### Finding the share of Pb replaced by Ge that gives MgHgPb2As4 (I-4) the wanted lattice parameter a

For MgHgPb2As4 (I-4), we look for the share of Pb replaced by Ge at which the lattice parameter a comes to 8.43 Å, allowing 0.02 Å either way. We use r2SCAN in VASP 6.6.1 for each calculation. For this question, the runs are limited to 0, 25, 50, 75 and 100 %. Other settings cannot be computed here.

We start at 50 % and get 8.61 Å. Since the value is too high and we do not yet know which way to go, we add a run at 100 %, which gives 8.43 Å. This falls within the tolerance, so the search is finished.